Target: a band gap of 3.78 eV within 0.03 eV for Rb12IBr10Cl (C2/m). Variable: pressure. Calculations: PBEsol, GPAW. Given: calculations can be carried out at 0, 1.5, 3 and 4.5 GPa and at no intermediate or further setting.

First result, at 1.5 GPa, is 3.99 eV. Above the target, with no direction known from a single run. Run 2, at 4.5 GPa: 4.37 eV. Estimate (straight line, last two runs): -0.2 GPa. Available setting closest to it: 0 GPa, with 3.76 eV. The target is 3.78 eV, and this result is within the tolerance. Total: three runs.